Searching crystals of space group P3m1 that contain nitrogen for a wanted formation energy

We're looking through 13 crystals of space group P3m1 that contain nitrogen for a formation energy of −0.236 eV/atom, with a tolerance of 0.050 eV/atom. The formation energy of each candidate is calculated with PBEsol in the unnamed code as we go. Earlier calculations have the volume per atom for all the candidates, listed below.

\begin{tabular}{lr}
\hline
candidate & volume per atom (Å³) \\
\hline
MgGePN & 16.7 \\
Hf2CrCN2 & 10.7 \\
HfTi2CN2 & 10.3 \\
Hf2NbCN2 & 11.4 \\
Al5GaP3N3 & 14.9 \\
Zr3HfNb2N6 & 11.3 \\
Al2In4PN5 & 15.1 \\
Hf3Al2MoN2 & 14.8 \\
Al5InAsN5 & 12.8 \\
AlGa2AsN2 & 14.1 \\
ScAlIn4As4N2 & 22.4 \\
ZrV2CN2 & 9.7 \\
AlGa3AsN3 & 13.6 \\
\hline
\end{tabular}

We can lean on earlier results here. For crystals of space group P3m1 that contain nitrogen, a larger volume per atom mostly comes with a higher formation energy.

The first candidate is HfTi2CN2, and it gives −1.579 eV/atom. Below the target. Next is MgGePN, whose volume per atom is larger at 16.7 Å³, giving −0.421 eV/atom. The result lies below the target. The next candidate therefore has a larger volume per atom, namely ScAlIn4As4N2 at 22.4 Å³, and gives −0.203 eV/atom. So the search is over, since this crystal is the one being looked for.